We look for the strain along [001] under uniaxial stress at which the density of TiSiO4 (C2) reaches 2.108 g/cm³, within 0.006 g/cm³, using revPBE in SIESTA. Only the settings 0, +1.5, +3 and +4.5 % are available for runs.

First, at 0 %: 2.150 g/cm³.
It is known that stretching a crystal usually lowers its density. As the current value is too high, the search moves to +1.5 % and obtains 2.105 g/cm³.
Since this falls within the tolerance, no further run is needed.